# The share of Al replaced by Ga at which LiAlO2 (R-3m) reaches a target refractive index

The question here is which share of Al replaced by Ga sets the refractive index of LiAlO2 (R-3m) to 1.82, within 0.01, and we answer it with PBEsol calculations in VASP. The available settings are 0, 33.3, 66.7 and 100 %, and no others.

The first run, at 0 %, gives 1.76. A first result below the target at the outermost setting leaves only one direction open. The search therefore turns to 66.7 % and finds 1.88. From a linear estimate through the last two runs, the target lies at about 33 %. The closest setting we can use is 33.3 %, which gives 1.82. This is close enough to the target of 1.82, which ends the search after three runs.